Locating a crystal of a given maximum gap near the Fermi level among point defects in crystals that contain aluminium

The target is a maximum gap near the Fermi level of 1.7 eV, within 0.1 eV, among 9 point defects in crystals that contain aluminium. We evaluate the candidates singly with PBEsol in VASP 6.6.1. Each candidate already has a calculated distance to the site's neighbours, shown in the table.

| candidate | crystal structure | defect | mean distance to neighbours (Å) |
|---|---|---|---|
| ScZnAlO4 | R3m | Si-doped, cell of 28 atoms | 1.76 |
| YScAl4N6 | Cm | O-doped, cell of 36 atoms | 1.99 |
| Al2GaInN4 | P-42m | 12.5% Zn | 2.03 |
| AlCuO2 | R-3m | Mn-doped, cell of 28 atoms | 1.89 |
| Al4CO4 | Cmc2_1 | F-doped, cell of 36 atoms | 2.01 |
| Al3GaAs2P2 | Pm | 25% Si | 2.42 |
| Sc2AlN3 | Immm | 6.67% Si, −1.5% biaxial strain in the (001) plane | 2.37 |
| ScAl2N3 | Cm | 8.33% C | 2.03 |
| ScAlInN3 | P3m1 | Ti-doped, −1.5% biaxial strain in the (0001) plane, cell of 24 atoms | 2.18 |

Earlier results for point defects in crystals that contain aluminium show that those with a larger distance to the site's neighbours mostly have a smaller maximum gap near the Fermi level. This guides the choice of candidates.

Sc2AlN3 with 6.67% Si comes first and gives 0.2 eV. Since the value lies below the target, we choose a smaller distance to the site's neighbours and calculate Al2GaInN4 with 12.5% Zn (2.03 Å), which gives 1.6 eV. That matches the target of 1.7 eV, and the search stops after two runs.